Finding the share of Se replaced by Te that gives Ga4Se3S (Cm) the wanted mean nearest-neighbour distance

This entry tracks the search for the share of Se replaced by Te that brings the mean nearest-neighbour distance of Ga4Se3S (Cm) to 2.489 Å, within 0.004 Å, using r2SCAN+D3(BJ)-ATM calculations in the unnamed code. We only have calculations at 0, 33.3, 66.7 and 100 %, so those are the settings to choose from.

At 66.7 %, the first result is 2.458 Å. This is too low. A single run can't tell us which way to move, so the next run is at 100 %, giving 2.492 Å. This is close enough to the target of 2.489 Å, and the search ends after two runs. By interpolation between runs, the setting for exactly 2.489 Å is about 97.1 %.